**Volume per atom of MgZn2GaInO6 (Pm) as a function of biaxial strain in the (001) plane**

For MgZn2GaInO6 (Pm), we look for the biaxial strain in the (001) plane at which the volume per atom equals 12.548 Å³ within a tolerance of 0.010 Å³. The answer is found by running PET-OMat-S calculations in UPET 0.3.1 at several settings. Runs can be carried out at 0, +0.5, +1 and +1.5 % and at no other settings.

The first run, at 0 %, gives 12.364 Å³. The value so far was too low, and since stretching a crystal usually gives it more volume, the search moved to +0.5 %, which gave 12.437 Å³. Since the last change helped but did not go far enough, the next calculation is placed at +1.5 %, beyond the previous setting. It gives 12.586 Å³. With the target enclosed by the runs at +0.5 % and +1.5 %, the search continues at +1 %, a setting between them, where the result is 12.512 Å³. Between the neighbouring settings +1 % and +1.5 % the result passes the target of 12.548 Å³, but neither of them lands within the tolerance, and no setting satisfies the search. The nearest result belongs to +1 %, with 12.512 Å³. Interpolating linearly between the two gives an estimate of about +1.24 %.